TiTaWSi6 (P2): uniaxial stress as controlled by strain along [001] under uniaxial stress

Target: a uniaxial stress of −10.80 GPa ± 1.00 GPa for TiTaWSi6 (P2). The setting varied is strain along [001] under uniaxial stress, and each run is a PET-OMat-S calculation in UPET. The available settings are limited to -3, -1.5, +1.5 and +3 %.

Run 1 is at +3 % and gives 8.77 GPa. It is known that more stretching needs more tensile stress. As the value at this point was too high, +1.5 % was chosen next and returned 4.66 GPa.

From a linear estimate the target should lie at roughly −4.1 %. The run is made at −3 %, the closest available setting, and returns −11.04 GPa. This is within the tolerance of the target, so the search ends here.